Using the unnamed code with HSE06, runs at several settings were made to find the share of Cu replaced by Ag at which the lattice parameter a of CuSn (NiAs type) is 4.3274 Å, within 0.0020 Å. Only the settings 0, 33.3, 66.7, 83.3 and 100 % were available for the runs.

Starting at 66.7 %, the calculation returns 4.3231 Å.
This value is lower than the target, and to find out which way to go a second run was made at 100 %, which gives 4.3731 Å.
With the target between the results for 66.7 % and 100 %, the setting 83.3 %, which lies between these two, was tried next and gives 4.3344 Å.
Neither 66.7 % nor 83.3 % meets the tolerance, although the target of 4.3274 Å lies between their results and the two settings are neighbours. The closest result is 4.3231 Å, from 66.7 %. Drawing a straight line between both results gives about 73 % for the target.

All the runs discussed so far are summarised below in the sequence in which they were performed.

| share replaced (%) | a (Å) |
|---|---|
| 66.7 | 4.3231 |
| 100 | 4.3731 |
| 83.3 | 4.3344 |